# Crystals of space group P4/mmm that contain tungsten: selection by transverse speed of sound

Search among 13 crystals of space group P4/mmm that contain tungsten for a transverse speed of sound of 2.196 km/s (tolerance 0.100 km/s). Each candidate run separately, SevenNet-0 in SevenNet.

Known mean atomic mass for all candidates:

| candidate | mean atomic mass (u) |
|---|---|
| Ni2W3 | 134 |
| W3MoO12 | 52 |
| WMoO6 | 47 |
| TaCo6W | 90 |
| WSiGe | 95 |
| TiWC2 | 64 |
| K2TiWO6 | 41 |
| AlCo2W | 82 |
| TaNbW2 | 160 |
| NiPt2W | 158 |
| TaW2Mo | 161 |
| HfWO4 | 71 |
| NbW3 | 161 |

For crystals of space group P4/mmm that contain tungsten, earlier results give a trend: where the mean atomic mass is higher, the transverse speed of sound is mostly lower. The choice of candidates follows this.

1. Began with W3MoO12, which gives 4.304 km/s.
2. Above target. The next candidate, NiPt2W, has a higher mean atomic mass of 158 u and returns 2.072 km/s.
3. This is too low, so the next candidate has a lower mean atomic mass: Ni2W3, with 134 u. It gives 1.605 km/s.
4. Ni2W3 moved the result away from the target, against the rule of thumb. Mean atomic mass does not decide alone. Search continues. To bring the result up, WSiGe is calculated next, with a lower mean atomic mass of 95 u. It gives 2.134 km/s.

That meets the target of 2.196 km/s, so this crystal is the one looked for. Stopped after four runs.